The aim is a mean nearest-neighbour distance of 2.518 Å for V3Ni8Mo (C2/m), within 0.001 Å. The shear strain between [001] and [010] required is searched for with MACE-MPA-0 in MACE 0.3.16. Calculations are available for 0, +1.2, +2.4 and +3.6 % only.

A first run at 0 % gives 2.520 Å. A value that is too high was obtained in the first run, which used the extreme setting. Only one side is therefore left, and +2.4 % is run next, giving 2.512 Å. As the target falls between the values obtained at 0 % and +2.4 %, +1.2 % is chosen next, lying between them. The result is 2.517 Å. This is within the tolerance, and the search is ended.